Which of 12 crystals that contain tungsten has a formation energy of −2.0745 eV/atom, within 0.1000 eV/atom? We calculate the formation energy candidate by candidate with r2SCAN in the unnamed code. The table below lists the mean nearest-neighbour distance of each candidate from earlier calculations.

| candidate | structure | mean nearest-neighbour distance (Å) |
|---|---|---|
| CoNi2W2Si4 | P3m1 | 2.33 |
| W2SiGe | P-6m2 | 2.52 |
| Hf3WO8 | Immm | 2.04 |
| NbWSi4 | P4/mmm | 2.63 |
| HfW2C3 | P-3m1 | 2.21 |
| HfNbW2O8 | P2/m | 1.99 |
| TaW2Mo | F-43m | 2.76 |
| VWSi4 | Cmmm | 2.57 |
| AgW3 | Cu3Au type | 2.82 |
| AlWMo2 | P4_2/mmc | 2.55 |
| CsWSbO6 | Imma | 2.05 |
| CsScWMoO8 | P3m1 | 1.91 |

Earlier results indicate that, among crystals that contain tungsten, the formation energy is mostly higher when the mean nearest-neighbour distance is larger. We let this guide the search. The search opens with AgW3. Its formation energy is 0.5880 eV/atom. To lower the result, we pick HfW2C3, whose mean nearest-neighbour distance is smaller at 2.21 Å. The calculation gives −0.2680 eV/atom. This is too high, so we take a crystal with a smaller mean nearest-neighbour distance next: CsScWMoO8, whose mean nearest-neighbour distance is 1.91 Å. It gives −2.6543 eV/atom. A linear estimate from the last two results places the target near a mean nearest-neighbour distance of 1.98 Å. We take HfNbW2O8, the closest remaining candidate at 1.99 Å, and obtain −2.5105 eV/atom. This is too low, so we take a crystal with a larger mean nearest-neighbour distance next: CsWSbO6, whose mean nearest-neighbour distance is 2.05 Å. It gives −2.1031 eV/atom. With its value inside the tolerance around the target of −2.0745 eV/atom, this crystal completes the search after five runs.